Task: find the biaxial strain in the (111) plane at which the density of Ti3AlN (Pm-3m) reaches 4.492 g/cm³, within 0.010 g/cm³. Calculations use r2SCAN in GPAW. The available settings are limited to -3, -1.5, 0, +1.5 and +3 %, and no runs are possible in between.

Run 1 at +3 %: 4.268 g/cm³.

Status: the value is too low. It is known that stretching a crystal usually lowers its density. Setting 0 % lies on the side this indicates, and its result is 4.393 g/cm³.

A straight line through the two latest points meets the target near -2.4 %, so -3 % is chosen. Result: 4.497 g/cm³.

The search ends here, since the result is close enough to the target. Total: three runs.

The following table records each of the runs above in the sequence in which they were made.

```json
[
  {"strain (%)": 3, "density (g/cm³)": 4.268},
  {"strain (%)": 0, "density (g/cm³)": 4.393},
  {"strain (%)": -3, "density (g/cm³)": 4.497}
]
```